## Which of the crystals that contain lead has the wanted volume per atom

Here the question is which of 9 crystals that contain lead gives a volume per atom of 28.3 Å³. A deviation of 0.7 Å³ is allowed. The volume per atom is calculated candidate by candidate, using r2SCAN in VASP 6.6.1.

The table lists the mean atomic mass of each candidate. These values are already known.

```
candidate             mean atomic mass (u)
Hg2PbTe2S (P3m1)                     149.3
Hf3SnPb2O9 (P4/mmm)                   80.8
Mn2Co4PbSb (P4/mmm)                   84.3
Si3GeSn3Pb2C3 (Cm)                    80.3
Pb8Se5S3 (C2/m)                      134.3
HgSn2Pb2Te5 (P4mm)                   149.0
Ba4Zr5PbO15 (P4/mmm)                  58.1
Hf3Ge2PbC2 (Cmm2)                    114.0
SnPbO3 (P4mm)                         74.8
```

Earlier results for crystals that contain lead show a trend. Those with a higher mean atomic mass mostly have a larger volume per atom. This guides the choice.

The first candidate is Hf3Ge2PbC2. Its volume per atom comes out at 21.8 Å³.

The result is below the target. A crystal with a higher mean atomic mass is needed. Pb8Se5S3 has a mean atomic mass of 134.3 u, and it gives 28.4 Å³.

The value lies within the tolerance. The crystal we wanted has been found.